Target mean nearest-neighbour distance of AlGa5N6 (Cm) and the corresponding share of N replaced by P

The aim is to establish, by SevenNet-l3i5 calculations in SevenNet, the share of N replaced by P at which the mean nearest-neighbour distance of AlGa5N6 (Cm) equals 2.262 Å to within 0.020 Å. Calculations can only be run at the following settings: 0, 16.7, 50, 83.3 and 100 %.

At 50 % the result is 2.059 Å. The result falls short of the target, but one run cannot show the trend. A second run at 100 % gives 2.379 Å.

Drawing a straight line through the two most recent results puts the target near 82 %. At 83.3 %, the closest available setting, the result is 2.250 Å. The value falls within tolerance, which concludes the search after three runs.